# Search over biaxial strain in the (110) plane for the target volume per atom of HfSi2SnO8 (I-4m2)

At which biaxial strain in the (110) plane does the volume per atom of HfSi2SnO8 (I-4m2) reach 11.373 Å³, within 0.010 Å³? We answer this with PBE calculations in GPAW. Only the settings 0, +1, +2 and +3 % are available for runs.

We start at 0 % and obtain 11.098 Å³. The current result is too low, and stretching a crystal usually gives it more volume. The next run therefore uses +2 % and yields 11.279 Å³. A straight line through the two latest results meets the target near +3.0 %, so the next run uses +3 % and returns 11.368 Å³. The target of 11.373 Å³ is met within the tolerance, so no further run is needed.